For Al2GaN3 (Cmc2_1), the biaxial strain in the (001) plane is sought at which the maximum zone-centre phonon frequency without LO shift comes to 820.8 cm⁻¹, with a tolerance of 2.0 cm⁻¹. Each run uses PBEsol as implemented in the unnamed plane-wave code. The available runs are restricted to the settings -2.4, -1.6, -0.8 and 0 %.

The search starts at 0 %, where the result is 785.0 cm⁻¹.

Because the initial run was made at the extreme setting and its value was too low, the search could continue in one direction only. At −0.8 % the value is 797.1 cm⁻¹.

From the last two runs, a linear estimate puts the target at approximately −2.37 %. The next run is therefore at −2.4 %, the nearest setting available, and gives 820.9 cm⁻¹.

The value is within the tolerance of the target, so the search stops here, after three runs in total.